The goal here is to find, among 11 crystals of space group I4/m, a crystal with a density of 14.0 g/cm³, within 0.4 g/cm³. Each candidate is calculated separately with AM05 in SIESTA. The following table shows the known mean atomic mass of each candidate.

| candidate | mean atomic mass (u) |
|---|---|
| Sr2HfSnO6 | 56.8 |
| Sr2HfPbO6 | 65.7 |
| Ta5As4 | 133.8 |
| Sr2ZrNbS2O4 | 48.7 |
| Sr2ZrSnS2O4 | 51.3 |
| Sr2ZrNbO6 | 45.5 |
| Re5As4 | 136.7 |
| Sr2ZrTiO6 | 41.0 |
| Sr2ZrHfS2O4 | 57.3 |
| Nb5As4 | 84.9 |
| TiAu4 | 167.1 |

We can narrow the search with a trend seen in earlier results for crystals of space group I4/m: those with a higher mean atomic mass mostly also have a higher density. The search starts with Sr2ZrNbO6, which gives 5.7 g/cm³. The value falls short of the target, so we go to a higher mean atomic mass. For Re5As4 (mean atomic mass 136.7 u), the result is 13.8 g/cm³. Since this is close enough to 14.0 g/cm³, we have found the crystal and stop here after two runs.